Which strain along [001] under uniaxial stress gives MgScNO (P4/mmm) a uniaxial stress of -7.97 GPa, within 0.70 GPa? Calculations with WC, carried out in SIESTA 5.4.2, settle this. No settings other than -2.4, -1.2, +1.2 and +2.4 % can be run.

The initial run is made at -1.2 % and gives -3.71 GPa. So far the value is too high. The relevant fact is that more stretching needs more tensile stress. Accordingly, -2.4 % is tried next. Its result is -8.13 GPa. With this value the target is reached within the tolerance. The search is complete. An interpolation between the runs places the exact value of -7.97 GPa near -2.36 %.